The task is to identify, among 10 crystals that contain sulfur, a crystal whose electronic permittivity equals 6.4 within 0.2. Calculations are performed with PBEsol in VASP 6.6.1 for one candidate at a time. Earlier calculations provide the minimum direct gap for every candidate, and these values are collected in the table below.

```
candidate     structure  minimum direct gap (eV)
Mg3Se2S            P3m1                    2.558
MgZnAl4S8         F-43m                    2.436
AlGaCdS4            I-4                    2.415
SrSO3            P2_1/m                    4.354
Al2CuAgS4           I-4                    1.650
Cs2HgS          Heusler                    1.868
NaBiS2             R-3m                    1.543
CsKS       half-Heusler                    2.577
MgPbS2             Pmmn                    1.437
InPS4               I-4                    2.414
```

Earlier results for crystals that contain sulfur show that those with a larger minimum direct gap mostly have a lower electronic permittivity, and this guides the choice of the next candidate.

The first candidate is SrSO3, for which the electronic permittivity comes out as 3.2.

To raise the value toward the target, a crystal with a smaller minimum direct gap is chosen next: CsKS, at 2.577 eV, which gives 3.4.

The result is below the target, so we continue with MgPbS2, a candidate with a smaller minimum direct gap (1.437 eV), and obtain 9.6.

From the last two results on a straight line, the target lies at about 2.025 eV in minimum direct gap. The run on Cs2HgS (1.868 eV) gives 6.6.

The crystal therefore matches the target within the tolerance and is the one the search was looking for.